**Lattice parameter a of Ba2ZrTiO6 (P4/mmm) as a function of pressure**

At which pressure does the lattice parameter a of Ba2ZrTiO6 (P4/mmm) reach 5.6858 Å, to within 0.0070 Å? Calculations with PBEsol in VASP answer this. No setting other than 0, 4, 8, 12 and 16 GPa can be run.

First run at 0 GPa: the result is 5.7640 Å. 8 GPa is tried next because the value so far is too high and pressure usually shortens the lattice parameters. The result is 5.6833 Å. This is close enough, and the search ends.